A band gap of 0.78 eV, within 0.02 eV, is targeted for SiGeSn2O8 (Cmmm) by varying the biaxial strain in the (001) plane. All runs were made in FLEUR with PBE. Runs can only be performed at the following settings: 0, +1.5, +3 and +4.5 %.

Starting at 0 %, the result is 1.10 eV.

+1.5 % was taken next, giving 0.95 eV. This follows because the first run, made at an extreme setting, was too high, so only settings on one side were left.

A linear estimate from the last two runs puts the target at about +3.2 %. The closest setting available, +3 %, was used and gives 0.83 eV.

The last step went the right way but not far enough, so +4.5 % is tried next. It gives 0.75 eV.

No available setting reaches the target of 0.78 eV within tolerance. It is bracketed by the neighbouring settings +3 % and +4.5 %, of which +4.5 % is closer, with 0.75 eV. From a straight line between the two results, the target would be met at about +3.9 %.